**The band gap across sheets that contain antimony and the search for a chosen value**

Which of 12 sheets that contain antimony reaches a band gap of 1.11 eV, within 0.03 eV? To answer this, the band gap is calculated with PBE+D3 in CP2K, one candidate after another.

Earlier calculations have already provided the mean nearest-neighbour distance for every candidate, and these values are collected below.

```
candidate,form,mean nearest-neighbour distance (Å)
BiSbSe3,single layer,2.8605
InBi2SbS6,2 layers,2.5894
Sb4Se5S,single layer,2.6381
BiSbTe2Se,"turned 180°, Te over Te",3.0387
Bi3SbTe4SeS,single layer,2.9821
Sb2Te2S,single layer,2.9353
Sb4Te3Se2S,single layer,2.9196
Bi3SbTe6,2 layers,3.0919
BiSbTe3,2 layers,3.0817
Sb4SeS5,single layer,2.5468
Sb4Se3S3,single layer,2.5899
Cd2SbPS6,2 layers,2.3171
```

Earlier results for sheets that contain antimony show that those with a larger mean nearest-neighbour distance mostly have a smaller band gap, and this trend guides the choice of candidates. The search opens with Sb4Se3S3, for which the band gap comes to 1.03 eV. Because the value is below the target, Sb4SeS5 is tried next, since its mean nearest-neighbour distance of 2.5468 Å is smaller. It returns 1.13 eV. This is accordingly the crystal that the search set out to find.